Target for this search: a maximum zone-centre vibration frequency of 170 cm⁻¹ for InP (zinc blende), within 7 cm⁻¹, set by choosing the share of P replaced by Sb. The runs are done with PBEsol in VASP 6.6.1. Runs are possible only at the following settings: 0, 25, 50, 75 and 100 %.

At 50 %, the first result is 284 cm⁻¹.

The result lies above the target. To find out which way to move, a second run is made at 100 %, giving 172 cm⁻¹.

This lies within the tolerance, so the search ends here.